The question is which of 9 crystals that contain yttrium has a formation energy of -1.107 eV/atom, to within 0.100 eV/atom. We answer it with PBE calculations in VASP 6.6.1, one candidate at a time. For every candidate, the mean atomic mass is already known and appears in the following table.

| candidate | structure | mean atomic mass (u) |
|---|---|---|
| YAlN2 | I4_1/amd | 36 |
| YCoIrSi2 | I-4m2 | 79 |
| YGaIn2Sb4 | Pmm2 | 109 |
| Y3Fe3SiGe2 | P6_3/mmc | 68 |
| YSi | CsCl type | 58 |
| YCoSn4 | Cmmm | 104 |
| RbYHf2O6 | P4/mmm | 63 |
| Y2ScAlN4 | Pmm2 | 38 |
| LuY3O6 | Cm | 54 |

The choice follows a trend from earlier results for crystals that contain yttrium: those with a higher mean atomic mass mostly show a higher formation energy.

For Y3Fe3SiGe2, the first candidate, we obtain a formation energy of -0.443 eV/atom. To bring the value down, we select LuY3O6, whose mean atomic mass of 54 u is lower, and obtain -3.560 eV/atom. The straight line through the last two results meets the target at a mean atomic mass of about 65 u, so RbYHf2O6, with 63 u, comes next. It gives -3.172 eV/atom. Search terminated without result. From the results so far and the search rule, the sought crystal should have a mean atomic mass between 63 u and 68 u. None of the untried candidates falls in this interval. Closest value obtained: -0.443 eV/atom, for Y3Fe3SiGe2.